## Looking among crystals of three elements for one with the wanted Young's modulus

We want to find, among 11 crystals of three elements, one with a Young's modulus of 71.06 GPa, give or take 8.00 GPa. I calculate the Young's modulus with SevenNet-l3i5 in SevenNet for one candidate after the other.

Here is the mean nearest-neighbour distance of each candidate, as known from earlier calculations:

```
candidate         mean nearest-neighbour distance (Å)
YGaTl (P-62m)                                    2.95
Ti4AlN5 (R-3m)                                   2.10
ZrWO4 (Pc)                                       2.09
Ni5CuSn6 (P-3m1)                                 2.57
Al3NiN (Pm-3m)                                   2.11
LuGaO3 (P6_3cm)                                  2.00
Sc6In2O (Fm-3m)                                  2.44
Al2TeC (R3m)                                     2.13
Sc4In3N7 (C2/m)                                  2.26
Al3Co2Ag2 (Cm)                                   2.46
Al8As7P (P3m1)                                   2.45
```

What helps here is that, for crystals of three elements, earlier results show a larger mean nearest-neighbour distance mostly going with a lower Young's modulus. I picked candidates on that basis.

First came Ni5CuSn6. Its Young's modulus came out at 62.34 GPa.

That is too low, so the next candidate has a smaller mean nearest-neighbour distance: Al3Co2Ag2, with 2.46 Å. It gave 72.13 GPa.

Since that is close enough to 71.06 GPa, this crystal is the one the search was meant to find, and the search ends after two runs.